### InN (wurtzite): share of N replaced by S required for a target lattice parameter c

At which share of N replaced by S does the lattice parameter c of InN (wurtzite) come to 5.89 Å, within 0.01 Å? This is determined with PBEsol in the unnamed code. Calculations are available only at 0, 4.17, 6.25 and 12.5 %.

The calculation at 6.25 % comes first and gives 5.80 Å. The value is too low. Since a single run gives no direction, a second run follows at 12.5 %, giving 5.89 Å. This is within tolerance of the target, and the search ends.